**Screening of crystals that contain thallium for a target formation energy**

Which of 13 crystals that contain thallium has a formation energy of −1.198 eV/atom, within 0.060 eV/atom? Candidates are calculated one after another with PBEsol, run in VASP 6.6.1. Listed below is the mean atomic mass of each candidate, known beforehand.

```
candidate            mean atomic mass (u)
Rb2TlSbCl6 (Fm-3m)                  70.98
TlBiSe2 (R-3m)                     142.83
Tl2CO (P3m1)                       109.19
InTlSeS (R3m)                      107.56
TlIr2Sn2 (P-3m1)                   165.25
TlPd6BBi (P-6)                     118.08
Tl2AgBiCl6 (Fm-3m)                  93.83
SrEuTl4 (P-6m2)                    176.18
TlFeAg2S4 (I-4)                     75.53
V2InTlO6 (R-3)                      51.71
AlTlSb2 (P-4m2)                    118.72
LuTlTe2 (I4/mcm)                   158.64
LiInTl2Cl6 (P4/mmm)                 74.32
```

Previous results for crystals that contain thallium indicate that a higher mean atomic mass mostly comes with a higher formation energy. Candidates were chosen with this in mind.

For TlBiSe2, taken first, the formation energy is −0.421 eV/atom. The value lies above the target. A lower mean atomic mass is therefore sought, and InTlSeS, at 107.56 u, gives −0.506 eV/atom. To bring the result down, V2InTlO6 is calculated next, with a lower mean atomic mass of 51.71 u. It gives −1.620 eV/atom. A linear estimate from the last two results places the target near a mean atomic mass of 72.87 u. The closest remaining candidate, LiInTl2Cl6 at 74.32 u, gives −1.196 eV/atom. This crystal meets the target. The search was completed in four runs.